Using VASP 6.6.1 with PBEsol, 13 crystals of space group P1 are screened one at a time for a formation energy of -0.434 eV/atom, within 0.090 eV/atom. Below are the candidates with their mean nearest-neighbour distance, obtained in earlier calculations.

| candidate | mean nearest-neighbour distance (Å) |
|---|---|
| In4Te3S3 | 2.5431 |
| Li3Mg2AgC4O12 | 1.4977 |
| Al2TeSe2 | 2.4201 |
| Al4GaInN6 | 1.9144 |
| SiGe10Pb | 2.4945 |
| K8TiPbO8 | 2.2585 |
| AlGa3TeSeS2 | 2.3706 |
| ZnCd2HgS4 | 2.4237 |
| HfTiW2O8 | 2.0136 |
| AlGa7C2O8 | 1.8622 |
| HfSiSnO6 | 1.7607 |
| Si3GeAs4SeO | 2.1429 |
| Y2Sc2InN5 | 2.2743 |

Among crystals of space group P1, a larger mean nearest-neighbour distance has mostly gone with a higher formation energy in earlier results, and the search uses this as a guide.

Starting with HfSiSnO6 gives a formation energy of -2.559 eV/atom. Since the result falls short, In4Te3S3 is chosen for its larger mean nearest-neighbour distance of 2.5431 Å. Result: -0.371 eV/atom. Target of -0.434 eV/atom met. This crystal is the one the search was after.